The task is to find the pressure at which Al2PN (P3m1) has a change in volume per atom of -10.2 %, give or take 0.4 %. We use PBE in Quantum ESPRESSO and try one setting after another. Only 5, 10, 15 and 20 GPa are available as settings for the runs, and any answer must be chosen from among them.

We begin with a first run at 10 GPa, which gives -7.5 %.

This is too high, but from a single run we cannot yet tell which way to go, so we make a second run at 15 GPa. It gives -10.3 %. That result is close enough to the target, -10.2 %, and the search ends after two runs.